The task is to find, among 11 crystals of space group R3m, one whose volume per atom is 17.510 Å³ within 0.800 Å³. Calculations use PET-OMat-S in UPET, one crystal at a time.

The mean atomic mass of each candidate is already known:

```
candidate	mean atomic mass (u)
HfSiC2	58
SrPH	40
V2NiPtSi2	69
LiAuI2	114
Cd3HgTe3Se	125
GaIn3SbAs3	95
SrSnS3	61
B5SbAs4	48
HfVWC2	87
BeGeP2	36
ZnBeTeSe	70
```

Guide for crystals of space group R3m, from earlier results: a higher mean atomic mass mostly comes with a larger volume per atom.

1. The search starts with SrSnS3, which gives 24.522 Å³.
2. Too high, so next is BeGeP2, with its lower mean atomic mass (36 u). It comes out at 17.750 Å³.

This is the crystal that was sought, and the search ends.